**Which of the crystals of space group Cc has the wanted band gap**

The question is which of 13 crystals of space group Cc has a band gap of 0.49 eV, within 0.08 eV. We calculate the band gap with PBE in GPAW 26.7.0, one candidate at a time. Before these calculations, the crystal structures had already been relaxed with PBEsol. What we already know for every candidate is the mean atomic mass, listed here.

| candidate | mean atomic mass (u) |
|---|---|
| Ga3AsP2 | 58 |
| ZnBeCdTe3 | 95 |
| In3AsP2 | 80 |
| BaSeS | 83 |
| Si2CSO | 23 |
| WMoN2 | 77 |
| MgZn3O4 | 36 |
| Na4SnO3 | 32 |
| Ga3Sb2N | 78 |
| Ga3Sb2As | 88 |
| LiAsSe2 | 60 |
| ScAgSeS | 66 |
| Al3AsP2 | 36 |

Earlier results for crystals of space group Cc show that those with a higher mean atomic mass mostly have a smaller band gap. That gives us a way to choose the next candidate. We start with MgZn3O4, and its band gap comes out at 1.35 eV. Too high. We go to a higher mean atomic mass and take LiAsSe2, whose mean atomic mass is 60 u. That gives 0.49 eV. That is within the tolerance, so this crystal is the one we were looking for, found after two runs.